The question is which biaxial strain in the (001) plane brings the mean nearest-neighbour distance of ZrW2 (cubic Laves) to 2.8476 Å, within 0.0008 Å. Each run uses PBE in VASP. The search is limited to runs at 0, +0.75, +1.5 and +2.25 %.

Run one: 0 %, with 2.8631 Å. The first run used the extreme setting and gave a value that is too high, so only settings on one side remain. The next is +1.5 %, which gives 2.8523 Å. A linear estimate from the last two runs puts the target near +2.15 %. The closest setting, +2.25 %, yields 2.8471 Å. The result lies within tolerance, and the search is complete after three runs.